The search covers 12 crystals that contain sulfur. Young's modulus is calculated successively with SevenNet-l3i5 in SevenNet until a value within 2 GPa of 83 GPa is found.

The table lists the volume per atom of every candidate, taken from earlier calculations.

<table>
<tr><th>candidate</th><th>volume per atom (Å³)</th></tr>
<tr><td>Zn2CdHg3S6 (P3m1)</td><td>24.591</td></tr>
<tr><td>Al2Cu3S6 (R3)</td><td>19.683</td></tr>
<tr><td>LaLuSO2 (P3m1)</td><td>21.555</td></tr>
<tr><td>Zr2SO3 (Pmn2_1)</td><td>12.338</td></tr>
<tr><td>LiSiBS4 (I-4)</td><td>18.588</td></tr>
<tr><td>Cd5Te2Se2S (R3m)</td><td>31.599</td></tr>
<tr><td>Y3ScS4 (Pm-3m)</td><td>20.441</td></tr>
<tr><td>YTaS4 (C2/c)</td><td>22.024</td></tr>
<tr><td>K3S2O (P3)</td><td>27.044</td></tr>
<tr><td>Mg2GaAgS4 (Pmn2_1)</td><td>22.633</td></tr>
<tr><td>Ca2Ir2S5O (Amm2)</td><td>18.374</td></tr>
<tr><td>La8SeS7O4 (Pm)</td><td>23.379</td></tr>
</table>

Among crystals that contain sulfur, a larger volume per atom has mostly gone with a lower Young's modulus in earlier results, and the search uses this.

The first candidate is Zr2SO3. Its Young's modulus is 134 GPa. Too high. Next candidate with a larger volume per atom: Y3ScS4 (20.441 Å³), result 83 GPa. With 83 GPa, Y3ScS4 meets the target of 83 GPa after two runs.